### Picking one of the crystals that contain indium by its mean nearest-neighbour distance

Here the question is which crystal among 8 crystals that contain indium reaches a mean nearest-neighbour distance of 2.08 Å, within 0.03 Å. We calculate the mean nearest-neighbour distance candidate by candidate with SevenNet-l3i5 in SevenNet 0.13.0.

The following table shows the known mean atomic mass of all candidates.

| candidate | mean atomic mass (u) |
|---|---|
| Ga2InBiO6 (R-3) | 55.92 |
| ZnIn2PbO6 (P-6m2) | 59.82 |
| La2In8Co (P4/mmm) | 114.12 |
| InCoAu2Sn (P3m1) | 137.28 |
| AlInAs2 (R3m) | 72.91 |
| Al5InN6 (P3m1) | 27.81 |
| Ga3In2N5 (R3m) | 50.88 |
| Sc2InN3 (P-3m1) | 41.13 |

We can guide the search with a trend seen in earlier results for crystals that contain indium: where the mean atomic mass is higher, the mean nearest-neighbour distance is mostly larger as well.

The calculation for Ga3In2N5, our first candidate, yields 2.02 Å.

The result lies below the target. Following the rule of thumb, we pick a crystal whose mean atomic mass is higher, namely Ga2InBiO6 (55.92 u), and obtain 2.04 Å.

That falls short of the target, so we move to ZnIn2PbO6, which has a higher mean atomic mass of 59.82 u. The calculation gives 2.09 Å.

This is the crystal we wanted, found after three runs.